## Matching a target formation energy among crystals of space group P2/m

The search looked for a formation energy of −0.6613 eV/atom, within 0.0800 eV/atom, among 13 crystals of space group P2/m. Each candidate was calculated in turn in Quantum ESPRESSO 7.5 at the PBEsol level. Values of mean nearest-neighbour distance from earlier calculations were available for all candidates and are given below.

```
candidate,mean nearest-neighbour distance (Å)
CoNi2Cu,2.442
InCu7O4,1.885
Mg5Hg,2.998
Hf2TiN2,2.161
ZrTi2NbGe4,2.637
La4H2N3F,2.433
Mn3NiF8,2.048
MnCr3Se4,2.573
TaNb7P8,2.460
Ag3AuSn4,2.800
Al2CuPt,2.596
TiWCN,2.108
ScAlCu2O4,1.869
```

The search was guided by a trend seen earlier for crystals of space group P2/m: where the mean nearest-neighbour distance was larger, the formation energy was mostly higher as well. The search began with Mg5Hg, which gave −0.1042 eV/atom. The result was too high, so a crystal with a smaller mean nearest-neighbour distance was taken next: Ag3AuSn4, whose mean nearest-neighbour distance is 2.800 Å. It gave −0.0670 eV/atom. For Ag3AuSn4, the result departed from the target in spite of its mean nearest-neighbour distance, so the rule of thumb did not fully hold. A candidate with a smaller mean nearest-neighbour distance was needed because the result was too high. MnCr3Se4, with 2.573 Å, gave −0.2682 eV/atom. Drawing a straight line through the previous two results pointed to a mean nearest-neighbour distance of about 2.129 Å. Among those left, TiWCN (2.108 Å) was closest. Its result was −0.7831 eV/atom. Taking a linear estimate through the two latest results, the target corresponded to a mean nearest-neighbour distance of about 2.218 Å. Hf2TiN2 came nearest with 2.161 Å and gave −1.6328 eV/atom. Hf2TiN2 went against the expected trend, moving away from the target, which showed that more than the mean nearest-neighbour distance mattered. Since the value fell short of the target, the next candidate was TaNb7P8, with a larger mean nearest-neighbour distance of 2.460 Å. Its result was −0.6802 eV/atom. The crystal therefore met the requirement, and the search stopped here.